At which pressure the density of ZnSnO2 (Pm) reaches 7.02 g/cm³, within 0.06 g/cm³, is determined below by a series of PET-OMat-S+D3(BJ) calculations in UPET. The available runs are restricted to the settings 0, 4, 8, 12 and 16 GPa.

Starting at 0 GPa, the calculation returns 6.03 g/cm³.

It is known that pressure raises the density. With the present value too low, the appropriate next setting is 4 GPa, and it gives 6.46 g/cm³.

From the last two runs, a linear estimate puts the target at approximately 9.2 GPa. The next run is therefore at 8 GPa, the nearest setting available, and gives 6.77 g/cm³.

A linear estimate from the last two runs places the target near 11.2 GPa. The closest setting available, 12 GPa, yields 7.02 g/cm³.

The value is within the tolerance of the target, so the search stops here, after four runs in total.